**Dependence of the volume per atom of BP (wurtzite) on pressure**

Calculations with PBEsol, performed in SIESTA, are used to determine the pressure at which BP (wurtzite) attains a volume per atom of 10.8 Å³, within 0.1 Å³. Runs are restricted to the settings 0, 4, 8 and 16 GPa.

The search begins at 0 GPa, where the result is 11.8 Å³.

At this stage the result was too high. It is known that pressure lowers the volume per atom. Accordingly, the search moved to 4 GPa, where the calculated value was 11.5 Å³.

Drawing a straight line through the two latest results gives about 13.3 GPa for the target. The run is made at 16 GPa, the nearest available setting, and yields 10.8 Å³.

The target of 10.8 Å³ is reached at 16 GPa, with a value of 10.8 Å³. This completes the search after three runs.